## Sifting through crystals that contain silicon in pursuit of a given band gap

Here the search runs over 15 crystals that contain silicon: the aim is a band gap of 0.73 eV, within 0.10 eV, and each candidate is calculated on its own with r2SCAN in VASP 6.6.1. Before any of these values were calculated, the structures were relaxed using PBE.

What we do know beforehand is the mean atomic mass of every candidate, as follows.

| candidate | mean atomic mass (u) |
|---|---|
| HfTiSi2O8 (Cmmm) | 34.2 |
| ZrHfSiO6 (P3m1) | 43.8 |
| Pd4SiPb (Pmmn) | 110.2 |
| FeSi (P2_13) | 42.0 |
| Mo5Si3 (P6_3/mcm) | 70.5 |
| CoCuSi2 (Pmn2_1) | 44.7 |
| In2SiGeO7 (Cm) | 40.2 |
| Fe2SiGe (P2_1) | 53.1 |
| SiTeO4 (Cmmm) | 36.6 |
| CoNiPt2Si8 (R3m) | 61.0 |
| Si3Ge2C (Imm2) | 40.3 |
| TiSiO4 (R-3m) | 23.3 |
| Si2PbN4 (Cc) | 45.6 |
| Ta3Si5Ge (C2) | 84.0 |
| Sr2ZrSi2O8 (P4bm) | 34.7 |

Looking at earlier results for crystals that contain silicon, a higher mean atomic mass generally comes with a smaller band gap. This trend, limited to crystals that contain silicon, shapes the search. For HfTiSi2O8, the first crystal calculated, the band gap is 1.76 eV. Since the value is above the target, a crystal with a higher mean atomic mass comes next. Si2PbN4, whose mean atomic mass is 45.6 u, yields 1.04 eV. Joining the last two results with a straight line gives a mean atomic mass of about 50.5 u for the target, and among the remaining crystals Fe2SiGe (53.1 u) lies nearest. Its result is 0.00 eV. The search ends here without a match. Judging by the results so far and the rule that steered the search, the crystal we are after should have a mean atomic mass between 45.6 u and 53.1 u, yet none of the candidates still untried falls in that window. The nearest result came from Si2PbN4, at 1.04 eV.